How the pressure must be set to reach the wanted volume per atom in PbTe (rock salt)

Task: determine the pressure for which the volume per atom of PbTe (rock salt) equals 30.062 Å³ to within 0.200 Å³, using PBEsol calculations in ABINIT. Restrict the search to 0, 1.5, 3 and 6 GPa, since these are the only settings at which runs can be carried out.

The first run, at 0 GPa, gives 33.463 Å³. At present the value is too high. It is known that pressure lowers the volume per atom, so the search moves to 3 GPa. This gives 31.569 Å³. A straight line through the two latest results meets the target near 5.4 GPa, so the next run is at 6 GPa: 30.131 Å³. That is close enough to the target, so we stop here.